Value of shear strain between [001] and [110] giving a required maximum zone-centre phonon frequency without LO shift for SnS2 (Fd-3m)

At which shear strain between [001] and [110] does the maximum zone-centre phonon frequency without LO shift of SnS2 (Fd-3m) reach 317.79 cm⁻¹, within 0.40 cm⁻¹? Calculations with PBEsol in the unnamed plane-wave code answer this. The settings open to calculation are 0, +1.8, +3.6 and +5.4 %, and no others.

First run at +3.6 %: 320.53 cm⁻¹. Too high. With one run the direction is unknown, so a second run is made at 0 %: 314.81 cm⁻¹.

Taking the last two runs as a straight line, the target falls at about +1.9 %. The closest setting available, +1.8 %, yields 317.56 cm⁻¹. This is within the tolerance. The search is complete after three runs.

For reference, the complete sequence of runs is tabulated below.

| strain (%) | max. phonon at Γ, no LO shift (cm⁻¹) |
|---|---|
| 3.6 | 320.53 |
| 0 | 314.81 |
| 1.8 | 317.56 |